Calculations with PBEsol, performed in VASP, are used to find the biaxial strain in the (100) plane that brings the mean nearest-neighbour distance of LiBeAs (P4/nmm) to 2.4467 Å within 0.0030 Å. Only the settings -3, -1.5, 0, +1.5 and +3 % could be sampled in the runs.

The search is started at 0 %, which yields 2.4246 Å. It is known that stretching a crystal usually moves its atoms apart. With the value so far too low, +1.5 % was therefore calculated next, giving 2.4404 Å.

The target has not yet been reached in the direction taken, and the search is continued at +3 %, where 2.4571 Å is obtained. No setting was found within the tolerance. The target, 2.4467 Å, falls between the values for the neighbouring settings +1.5 % and +3 %, of which +1.5 % comes closest with 2.4404 Å. A straight line between them gives the target at approximately +2.1 %.